The exercise asked at which share of P replaced by As the volume per atom of AlP (zinc blende) reached 21.802 Å³, within 0.100 Å³. Calculations with PBE in VASP were used to answer it. Calculations were limited to the settings 0, 25, 50, 75 and 100 %.

A first run was made at 75 %. It gave 22.832 Å³. As the first value was too high and its trend unknown, a second run was made at 25 %, which gave 21.491 Å³. The results at 25 % and 75 % enclosed the target, so 50 % was chosen next. This gave 22.148 Å³. We found that the target of 21.802 Å³ fell between the results for 25 % and 50 %, which were adjacent settings. Neither was within the tolerance. The best available setting was therefore 25 %, with 21.491 Å³, and a straight line between the two results suggested about 37 %.